Finding a match for a given minimum direct gap in crystals of three elements

Search among 9 crystals of three elements for a minimum direct gap of 3.09 eV, tolerance 0.10 eV. Method: PW91 in GPAW, one candidate per run. The crystal structures were relaxed beforehand with PBEsol. Known mean atomic mass for all candidates:

| candidate | structure | mean atomic mass (u) |
|---|---|---|
| LiBiSe2 | R3m | 93.47 |
| HfTiO4 | I4_1md | 48.39 |
| ScNbO4 | P-4m2 | 33.64 |
| GaAlN2 | Pmn2_1 | 31.18 |
| TaAlO4 | Pbcn | 45.32 |
| Zn4SeS3 | P-43m | 54.58 |
| GaCuSe2 | I-42d | 72.80 |
| Zn2CdO3 | Cm | 48.53 |
| Sc2InN3 | I4/mmm | 41.13 |

Guide for the choice: among crystals of three elements, a higher mean atomic mass has mostly come with a smaller minimum direct gap in earlier results.

First candidate: GaCuSe2. Its minimum direct gap is 0.15 eV. Too low. Next is a crystal with a lower mean atomic mass: GaAlN2, at 31.18 u. It gives 3.04 eV. This crystal fits the target 3.09 eV. The search ends here, after two runs.